The work function of films that contain silicon and the search for a target value

Which of 12 films that contain silicon has a work function of 4.11 eV, within 0.05 eV? To answer this, candidates are calculated one after another with PBE in the unnamed code. Earlier calculations provide the mean nearest-neighbour distance of each candidate, as listed below.

| candidate | crystal structure | film | mean nearest-neighbour distance (Å) |
|---|---|---|---|
| CoSi2(111) | fluorite | 6.2 Å | 2.296 |
| WSiC2(11-20) | P6_3mc | 7.8 Å | 1.902 |
| TiSi2(010) | Immm | 11.9 Å | 2.627 |
| VSi2(0001) | P6_422 | 8.5 Å | 2.482 |
| ZrWSi2Ge2(010) | Amm2 | 7.1 Å | 2.609 |
| HfTiSi4(110) | F222 | 6.4 Å | 2.479 |
| TiSi(010) | Cmmm | 6.3 Å | 2.642 |
| ZrSi2(001) | Cmcm | 5.5 Å | 2.543 |
| Y2AlSi2(100) | Immm | 12.2 Å | 2.679 |
| HfSi2(110) | Cmcm | 14.3 Å | 2.538 |
| WMoSi3Ge(010) | Amm2 | 6.9 Å | 2.553 |
| Co6MoSi6(10-11) | P6/mmm | 3.7 Å | 2.232 |

Among films that contain silicon, a larger mean nearest-neighbour distance has mostly come with a smaller work function in earlier results. The search used this to decide which candidate to try. Co6MoSi6(10-11) is calculated first, with a result of 4.76 eV. Too high, so a crystal with a larger mean nearest-neighbour distance is tried: VSi2(0001), at 2.482 Å, which gives 4.13 eV. This is within the tolerance, and the search ended after two runs with this crystal.